The question here is at which biaxial strain in the (001) plane the strain normal to the plane of FeCoNi2 (Pmma) reaches -0.597 %, within 0.100 %. We answer it with EAM calculations in LAMMPS 22 Jul 2025. Only a fixed set of settings is available for runs, namely -1.6, -0.8, +0.8 and +1.6 %.

At +1.6 %, the first calculation gives -1.026 %. Given that a crystal that is stretched in a plane usually gets thinner across it, and with the last value too low, the search moves on to +0.8 %. That run gives -0.538 %. This is close enough to the target of -0.597 %, which ends the search after two runs. If we interpolate between the runs, the value would be exactly -0.597 % at about +0.897 %.